My question here is which of 11 crystals of space group R-3m that contain nitrogen reaches a density of 17.104 g/cm³, with a tolerance of 0.200 g/cm³. I answered it by calculating candidates one after another with HSE06 in the unnamed code.

I list here the mean atomic mass of the candidates, a quantity already available for all of them.

```
candidate  mean atomic mass (u)
W3N2                     115.91
ZnCN2                     26.35
NbAuN2                    79.47
NbAgN2                    57.20
YHfN2                     73.85
Zn2InN                    64.90
CdCN2                     38.11
Ti3N2                     34.32
Ti2AlN                    34.18
Sc3N2                     32.58
NbCuN2                    46.12
```

For crystals of space group R-3m that contain nitrogen, previous results indicate that the density is mostly higher when the mean atomic mass is higher. This tells me which candidate to take next.

A first calculation, for Ti2AlN, gives 4.359 g/cm³. As the value is too low, I went on to W3N2, whose mean atomic mass of 115.91 u is higher. The calculation gives 17.194 g/cm³. The search is over: this is the crystal that meets the target of 17.104 g/cm³.